## Screening films that contain iodine by electron affinity

The target is an electron affinity of 3.3 eV with a tolerance of 0.2 eV, among 12 films that contain iodine. Calculations use r2SCAN in VASP, one candidate at a time.

From earlier calculations, the candidates have the following mean nearest-neighbour distances:

| candidate | crystal structure | film | mean nearest-neighbour distance (Å) |
|---|---|---|---|
| TlI(110) | CsCl type | 5.9 Å | 3.45 |
| Cs2PdI6(100) | I4/mmm | 9.2 Å | 2.97 |
| BiSeI(010) | Pnma | 4.2 Å | 2.74 |
| RbKIBr(110) | P4/mmm | 13.8 Å | 3.46 |
| Rb2ICl(110) | P4/mmm | 14.6 Å | 3.48 |
| RbAuI3(010) | C2/m | 11.8 Å | 2.85 |
| CsTlICl(110) | P4mm | 10.3 Å | 3.18 |
| Cs2ZrI6(111) | Fm-3m | 13.3 Å | 3.14 |
| Cs2TeI6(111) | Fm-3m | 20.1 Å | 3.22 |
| NaIO4(001) | I4_1/a | 5.9 Å | 1.88 |
| BiSI(010) | Pnma | 8.3 Å | 2.68 |
| CaI2(001) | Pnnm | 9.1 Å | 3.04 |

Earlier results for films that contain iodine show that those with a larger mean nearest-neighbour distance mostly have a smaller electron affinity. This guides the choice. The first calculation, for Rb2ICl(110), gives an electron affinity of 1.2 eV. The result lies below the target. A crystal with a smaller mean nearest-neighbour distance comes next, RbAuI3(010) (2.85 Å), and gives 5.1 eV. Drawing a straight line through the last two points gives a mean nearest-neighbour distance of about 3.14 Å for the target. Cs2ZrI6(111), with 3.14 Å, is the nearest remaining candidate and gives 3.7 eV. By a linear estimate, the target corresponds to a mean nearest-neighbour distance of about 3.22 Å. The next candidate is Cs2TeI6(111), nearest at 3.22 Å, which gives 4.3 eV. The rule of thumb fails for Cs2TeI6(111), whose result is further from the target. Since the mean nearest-neighbour distance does not tell the whole story, the search continues. Since the value exceeds the target, we pick RbKIBr(110), with a larger mean nearest-neighbour distance of 3.46 Å. Its result is 1.3 eV. The last result is below the target, so TlI(110) follows, whose mean nearest-neighbour distance of 3.45 Å is smaller. It yields 3.4 eV. This crystal is the one that was looked for, so the search ends after six runs.